Goal: among 12 crystals of space group I-4 that contain sulfur, a crystal with a density of 5.580 g/cm³ (within 0.090 g/cm³). Each candidate was run singly with WC in SIESTA. The mean atomic mass of each candidate was already known:

<table>
<tr><th>candidate</th><th>mean atomic mass (u)</th></tr>
<tr><td>InTlAg2S4</td><td>83</td></tr>
<tr><td>ZnAu2SiS4</td><td>77</td></tr>
<tr><td>ZnCu2SiS4</td><td>44</td></tr>
<tr><td>AlGaAu2S4</td><td>77</td></tr>
<tr><td>Cu2ZnSnS4</td><td>55</td></tr>
<tr><td>AlGaCu2S4</td><td>44</td></tr>
<tr><td>MgCu2SnS4</td><td>50</td></tr>
<tr><td>Cu2HgSnS4</td><td>72</td></tr>
<tr><td>Al2CdS4</td><td>42</td></tr>
<tr><td>Ga2CdS4</td><td>54</td></tr>
<tr><td>ZnAg2SnS4</td><td>66</td></tr>
<tr><td>AlGaAg2S4</td><td>55</td></tr>
</table>

Guide for the choice: in earlier results for crystals of space group I-4 that contain sulfur, those with a higher mean atomic mass mostly also had a higher density.

A first calculation on AlGaCu2S4 gave a density of 3.944 g/cm³. The last result was below the target. Next was ZnAg2SnS4, chosen for its higher mean atomic mass of 66 u, and it gave 4.820 g/cm³. To bring the value up toward the target, a higher mean atomic mass was tried: ZnAu2SiS4, at 77 u, which gave 6.362 g/cm³. A straight line through the last two results put the target at a mean atomic mass of about 71 u. Of those left, Cu2HgSnS4 came nearest (72 u) and gave 5.637 g/cm³. The value fell within the tolerance, so the search ended with this crystal.